Goal: find one of 8 crystals of space group F-43m that contain hydrogen with a formation energy of -0.215 eV/atom, within 0.007 eV/atom. Candidates are calculated one by one with PET-OMat-S in UPET 0.3.1.

For each candidate, the mean nearest-neighbour distance is known from earlier calculations. The table shows these values.

| candidate | mean nearest-neighbour distance (Å) |
|---|---|
| BaLiTiH6 | 2.02 |
| BaTiCuH6 | 1.99 |
| LiTiPbH6 | 1.93 |
| CsKNaAlH6 | 2.10 |
| SrLiTiH6 | 1.98 |
| CaLiTiH6 | 1.94 |
| BaGaCuH6 | 1.97 |
| CaTiCuH6 | 1.88 |

For crystals of space group F-43m that contain hydrogen, earlier results link the two properties. Those with a larger mean nearest-neighbour distance mostly have a lower formation energy. The next candidate is chosen on this basis. First candidate: BaGaCuH6. Result: -0.075 eV/atom. This is too high. So a crystal with a larger mean nearest-neighbour distance is next: BaLiTiH6, with 2.02 Å. It gives -0.216 eV/atom. This crystal meets the target of -0.215 eV/atom. The search ends here.